For AlP (zinc blende), we seek the share of P replaced by Sb at which the mean nearest-neighbour distance equals 2.458 Å within 0.020 Å, using PBE+D3(BJ) calculations in CP2K. For reference, the available settings are 0, 25, 50, 75 and 100 %, and no others.

The first run, at 75 %, gives 2.514 Å. Since the result is too high and the direction is not yet known, the next run is at 100 %. It yields 2.668 Å.

The last step went the wrong way, so the next run is at 50 %, on the other side. It gives 2.468 Å. This falls within the tolerance, so the search is complete.